The minimum direct gap of crystals that contain germanium and the search for a target value

The question is which of 12 crystals that contain germanium reaches a minimum direct gap of 1.2 eV, to within 0.1 eV. Each candidate is calculated in turn using rev-vdW-DF2 in CP2K.

Earlier calculations provide the mean nearest-neighbour distance of each candidate, as listed below.

| candidate | mean nearest-neighbour distance (Å) |
|---|---|
| GeSnTe2 (Pmc2_1) | 2.871 |
| GeBi2Sb2Te7 (P3m1) | 3.089 |
| GeSb4Te7 (P-3m1) | 3.067 |
| GeSnS2 (R3m) | 2.714 |
| GaGe2SbS5 (P3m1) | 2.627 |
| Ge4SnTe4Se (R3m) | 2.885 |
| GeSn3O8 (Cmmm) | 2.002 |
| Si2GeN4 (R3m) | 1.863 |
| Cd4SiGeO8 (P2/m) | 2.003 |
| Ge2Sb2S5 (Cm) | 2.558 |
| Cs2GeSnBr2Cl4 (I4/mmm) | 2.935 |
| GeO2 (Pbcn) | 1.898 |

For crystals that contain germanium, earlier results show that a larger mean nearest-neighbour distance mostly goes with a smaller minimum direct gap, and the choice of candidates followed this trend.

For the first candidate, Cs2GeSnBr2Cl4, the result is 0.7 eV.

The value lies below the target. The next candidate, GaGe2SbS5, has a smaller mean nearest-neighbour distance of 2.627 Å and gives 0.5 eV.

The result of GaGe2SbS5 goes against the rule of thumb and lies further from the target, so the mean nearest-neighbour distance does not explain everything. The search continues. Since the value is too low, the next candidate is Cd4SiGeO8, with a smaller mean nearest-neighbour distance of 2.003 Å. Its result is 0.6 eV.

Too low, so a crystal with a smaller mean nearest-neighbour distance is tried: Si2GeN4, at 1.863 Å, which gives 2.5 eV.

The last two results give a linear estimate of about 1.959 Å for the mean nearest-neighbour distance. Among the candidates left, GeSn3O8 is closest with 2.002 Å, and its result is 0.4 eV.

A straight line through the last two results suggests a mean nearest-neighbour distance near 1.949 Å. Of those remaining, GeO2 (1.898 Å) is closest, and it gives 1.2 eV.

This crystal is therefore the one the search was looking for.